Among 10 crystals of space group C2, one with a density of 4.8 g/cm³, within 0.1 g/cm³, is sought. Calculations with PBE in VASP are run one candidate at a time.

The candidates and their known mean atomic masses are listed below.

```
candidate  mean atomic mass (u)
CuH8                       7.96
Be4Se3                    38.99
Li                         6.94
BaZr2O5                   49.97
Mg5ZnO6                   23.57
ZrSi3O8                   25.29
SeS                       55.52
Ge                        72.63
ZnSe4                     76.25
Al5InSb6                  81.69
```

Among crystals of space group C2, a higher mean atomic mass mostly goes with a higher density. This follows from earlier results and guides the search.

For ZrSi3O8, the first candidate, the calculated density is 2.3 g/cm³. Since the value is too low, we move to a higher mean atomic mass. The candidate is Ge (72.63 u), which gives 4.8 g/cm³. This crystal meets the target. The search took two runs.